At which biaxial strain in the (0001) plane does Zr2Hf2CN2 (R3m) have a volume per atom of 14.010 Å³, within 0.020 Å³? The calculations below, done with PBE in CP2K, answer this. The setup allows runs at -0.75, 0, +0.75 and +1.5 % and at no other settings.

At 0 %, the first run gives 13.872 Å³. The value so far is too low. Since stretching a crystal usually gives it more volume, the next run was +1.5 %, which gave 14.168 Å³. A linear estimate through the last two runs gives about +0.70 %. +0.75 % is the nearest setting there, with 14.017 Å³. This lies within the tolerance of the target, which ends the search.